The question is which of these 16 crystals that contain palladium has a volume per atom of 14.9 Å³, within 0.4 Å³. The volume per atom is calculated with PET-OMat-S in UPET 0.3.1, one candidate at a time.

Every candidate has a known mean atomic mass, shown in the following table.

```
candidate     structure  mean atomic mass (u)
Fe2CoPd            R-3m                  69.3
Pd8Si5Ge3            Cm                  75.6
Mn4Co3Pd         P4/mmm                  62.9
Fe2NiPdPt2           Cm                 111.2
Gd2Pd2Pb         P4/mbm                 146.9
Zn3Pd3GeSn           Pm                  88.3
MnFe3Pd2Pt2        P4mm                 103.2
LiPd2Sb         Heusler                  85.4
Co2Pd2RuSi5        P4mm                  57.2
CuAuPdSn           Pmm2                 121.4
CoPd3Te2Se2        P3m1                  98.9
CoCuPdSn           Pmm2                  86.9
CoPd4PtSi2Ge         Pm                  89.8
CuPdSi3Ge           R3m                  54.5
Ag2AuPdSn2       P4/nmm                 126.1
In4AuPd          P4/mmm                 127.1
```

For crystals that contain palladium, earlier results link a higher mean atomic mass to a larger volume per atom in most cases. This is used to pick the next candidate. I started with Ag2AuPdSn2 and got a volume per atom of 20.1 Å³. To bring the value down, the next candidate has a lower mean atomic mass: CoCuPdSn (86.9 u). The result is 14.7 Å³. With this result inside the tolerance, the search is complete after two runs.